Search among crystals of space group Pmm2 for a given density

A search is made among 13 crystals of space group Pmm2 for a density of 3.8 g/cm³, within 0.3 g/cm³. One candidate at a time is calculated, with PBEsol in VASP. Each candidate's mean atomic mass is known from the start. The values are as follows.

| candidate | mean atomic mass (u) |
|---|---|
| Fe2CoNi | 57 |
| MnCrNi2As2 | 62 |
| In2AsP | 84 |
| Zr2HfTaNb4W4 | 137 |
| CsRbAu2Te2 | 145 |
| SnPb3Se4 | 132 |
| YSc3AlInP6 | 46 |
| Sr2ZrTiO6 | 41 |
| Mg2ZrSiO6 | 26 |
| In2Ni3Cu3Sb2 | 84 |
| Al5NiCu2 | 40 |
| ZrTiCr2N4 | 37 |
| Pt2Ir2WMo3 | 156 |

Among crystals of space group Pmm2, a higher mean atomic mass has mostly gone with a higher density in earlier results. The choice is guided by this.

Fe2CoNi is calculated first. Its density comes out as 8.9 g/cm³. Since the last value exceeds the target, a candidate with a lower mean atomic mass is chosen. Mg2ZrSiO6 (26 u) gives 3.7 g/cm³. This crystal meets the target. The search was completed in two runs.